This memo tracks a search through 11 crystals that contain tungsten for a formation energy of -0.2748 eV/atom, within 0.0200 eV/atom. Each candidate is run separately with PET-OMat-S in UPET.

For each candidate, the volume per atom from earlier calculations is listed below.

| candidate | structure | volume per atom (Å³) |
|---|---|---|
| TaW2Mo | F-43m | 16.5 |
| ZnNiW6 | Pm-3 | 15.3 |
| NbWSi2Ge2 | Cmmm | 15.1 |
| NiPtW | Imm2 | 14.0 |
| Al5RhWMo | P4/mmm | 15.1 |
| NbW3C2N2 | Pmm2 | 10.7 |
| Nb2Cr3WN6 | Cmmm | 9.9 |
| W2Si3Ge | P2/m | 14.1 |
| Re2W5 | C2/m | 15.9 |
| TiAlWC | P-3m1 | 13.7 |
| ZrNbW2N4 | Pmm2 | 10.8 |

Earlier work on crystals that contain tungsten gives a useful rule of thumb: larger volume per atom, mostly higher formation energy. That is what steers the next pick. Starting with W2Si3Ge, we get a formation energy of -0.2112 eV/atom. Since the value is too high, we try TiAlWC, which has a smaller volume per atom of 13.7 Å³. Result: -0.4052 eV/atom. A straight line through the last two results puts the target at a volume per atom of about 14.0 Å³. Of the crystals left, NiPtW comes nearest, at 14.0 Å³, and it gives -0.2381 eV/atom. Closing note on this search. The results so far, read together with the guiding rule, put the volume per atom of the wanted crystal between 13.7 Å³ and 14.0 Å³. Among the candidates not yet tried, none has a volume per atom in that range. Nearest so far: -0.2381 eV/atom, for NiPtW.